Which of these 10 crystals that contain tellurium has an effective electron mass of 0.545 mₑ, within 0.020 mₑ? The effective electron mass is calculated with GLLB-SC in GPAW, one candidate at a time. For the structures, we relied on a prior relaxation with rVV10. The minimum direct gap of every candidate is already known from earlier calculations:

\begin{tabular}{lrr}
\hline
candidate & structure & minimum direct gap (eV) \\
\hline
Ge3SnTeSe3 & Pm & 0.922 \\
Sn3Pb3Te3SeS2 & Cm & 0.806 \\
Sc2Ge2Te5 & P-3m1 & 1.321 \\
Mo4Te7Se & Pm & 1.122 \\
GeBi3SbTe7 & P3m1 & 0.731 \\
Ge2TeSe & Pmc2\_1 & 1.063 \\
Ga4TeSe3 & P3m1 & 0.779 \\
Ge4Sn4Te9S3 & P1 & 0.806 \\
SnPb3TeSe3 & Pm & 0.562 \\
W4Te7Se & Pm & 1.086 \\
\hline
\end{tabular}

Among crystals that contain tellurium, a larger minimum direct gap has mostly gone with a larger effective electron mass in earlier results, and the search uses that as a guide.

First up is Ge3SnTeSe3. Its effective electron mass comes out at 0.296 mₑ.

Too low. We move to a larger minimum direct gap and try Mo4Te7Se (1.122 eV), which gives 0.821 mₑ.

Drawing a straight line through the last two points, the target should sit near a minimum direct gap of 1.017 eV. Ge2TeSe is nearest among those left, with 1.063 eV, and comes out at 0.219 mₑ.

The last two results, joined by a straight line, point to a minimum direct gap near 1.095 eV. Of the remaining crystals, W4Te7Se fits best (1.086 eV). Its result is 0.552 mₑ.

That matches the target of 0.545 mₑ, so the search ends here.